Crystals of space group P2_1/m that contain nitrogen screened by lattice parameter c

Here we search 14 crystals of space group P2_1/m that contain nitrogen for a lattice parameter c of 8.3839 Å. The tolerance is 0.0900 Å. We calculate one candidate after the other with PBEsol in the unnamed plane-wave code.

For each candidate we already know the mean atomic mass. The table lists it.

```
candidate  mean atomic mass (u)
Si2GeN4                    26.4
Ti3P2N2                    33.4
YAl2N3                     30.8
SiSn2N4                    45.9
Ge2SiN4                    32.8
Si3P2N2                    24.9
Sn3P2N2                    63.7
Ge3P2N2                    44.0
Si2CN4                     17.7
ZrSi2N4                    29.1
HfSi2N4                    41.5
Hf2GeN4                    69.4
Nb4CN                      66.3
SiGeSnN4                   39.4
```

To choose, we use what earlier results show for crystals of space group P2_1/m that contain nitrogen. Those with a higher mean atomic mass mostly have a larger lattice parameter c as well. Our first calculation is for Ti3P2N2. It gives 7.3217 Å. That is too low. So next we pick a crystal with a higher mean atomic mass: SiSn2N4, at 45.9 u. It gives 8.4368 Å. The search is over after two runs: this crystal is the one we were looking for.